# Finding the biaxial strain in the (0001) plane for a target density in MgGeN2 (P3m1)

This run series determines the biaxial strain in the (0001) plane at which the density of MgGeN2 (P3m1) reaches 4.291 g/cm³, within 0.010 g/cm³. Each run is a WC calculation in GPAW. Calculations are restricted to the settings -0.8, 0, +0.8 and +1.6 %.

The starting setting is 0 %. The calculated value there is 4.311 g/cm³. The current value is too high. It is known that stretching a crystal usually lowers its density. The search therefore moves to +0.8 %, which gives 4.260 g/cm³. For 0 % and +0.8 %, the two results lie on opposite sides of 4.291 g/cm³. These settings are neighbours, so no setting in between can be tried. Neither result is within the tolerance. The closer one is 4.311 g/cm³, from 0 %. Linear interpolation gives an estimate of about +0.31 %.